## Finding the biaxial strain in the (010) plane that gives Li2Pd7Pt7 (Cm) a chosen strain normal to the plane

Goal of this search: a strain normal to the plane of -1.26 % for Li2Pd7Pt7 (Cm), with a tolerance of 0.10 %. The setting varied is biaxial strain in the (010) plane. Calculations use PBE in Quantum ESPRESSO. Each run must use one of the listed settings. These are -1.6, -0.8, +0.8 and +1.6 %.

The first run, at -1.6 %, gives 1.59 %. Here the result is too high. It is known that a crystal that is stretched in a plane usually gets thinner across it. Following this, we try -0.8 %. It yields 0.74 %. Draw a straight line through the last two results. It hits the target at about +1.08 %. We run the nearest setting, +0.8 %, and get -0.63 %. Next comes a linear estimate. The last two runs point to about +1.54 %. At +1.6 %, the closest setting, the result is -1.20 %. It meets the tolerance. In total the search took four runs.